This section describes a search among 11 crystals that contain lead for a Young's modulus of 184 GPa (tolerance 6 GPa). Candidates were calculated sequentially with MACE-MPA-0 in MACE.

The mean nearest-neighbour distance of each candidate, as known from earlier calculations, is listed in the table below.

\begin{tabular}{lrr}
\hline
candidate & structure & mean nearest-neighbour distance (Å) \\
\hline
Sn4Pb2Se5S & Cm & 2.998 \\
SrHf2PbO6 & Pmm2 & 2.168 \\
MnPbO4 & Cmmm & 1.979 \\
BaZn3Pb2O6 & C2 & 2.108 \\
Si5Sn2Pb & Cmm2 & 2.496 \\
Sn4PbSe5 & I4/mmm & 3.009 \\
TiSnPb2O6 & P4/mmm & 2.153 \\
Mg3PbS4 & Pm-3m & 2.744 \\
CaRu2PbO6 & Imm2 & 2.096 \\
SrGe2PbO6 & P4/mmm & 2.102 \\
Fe2SnPb & P-6m2 & 2.693 \\
\hline
\end{tabular}

Among crystals that contain lead, a larger mean nearest-neighbour distance has in earlier results mostly gone with a lower Young's modulus. The selection of candidates was guided accordingly.

1. The first candidate is TiSnPb2O6, for which the Young's modulus comes out at 208 GPa.
2. As the result exceeds the target, we turned to SrHf2PbO6, whose mean nearest-neighbour distance is larger (2.168 Å). The calculated value is 181 GPa.

This is the crystal sought, identified after two runs.